At what pressure does the change in volume per atom of GaN (wurtzite) reach -2.170 %, to within 0.100 %? We answer this with calculations using PBEsol in Quantum ESPRESSO 7.5. We are restricted to the settings 1.5, 3, 4.5 and 6 GPa, since runs are possible at these and at no others.

A first calculation at 1.5 GPa yields -0.759 %. The opening run, at an extreme setting, gave too high a value. That leaves settings on a single side. Next is 4.5 GPa, with a result of -2.208 %. We are within the tolerance, so the search is complete. To hit -2.170 % exactly, interpolation between the runs points to a setting of about 4.42 GPa.